Setting the strain along [001] under uniaxial stress for a given Fermi velocity of Co2PdPt (Cmmm)

For Co2PdPt (Cmmm), the strain along [001] under uniaxial stress is to be found at which the Fermi velocity comes to 3.225 ×10⁵ m/s, with a tolerance of 0.020 ×10⁵ m/s. The runs are done with PBE in FLEUR. Runs may be carried out at -2, -1, 0, +1 and +2 %, and at no other settings.

The first run is made at 0 %, and 3.143 ×10⁵ m/s is obtained. This is too low, and with one run it is not yet known which way to go. A second run is made at +1 %, giving 3.057 ×10⁵ m/s. From a straight line through the last two results, the target is expected near −1.0 %. The run is made at −1 % and gives 3.224 ×10⁵ m/s. Since the tolerance is satisfied, the search stops at this point, after three runs.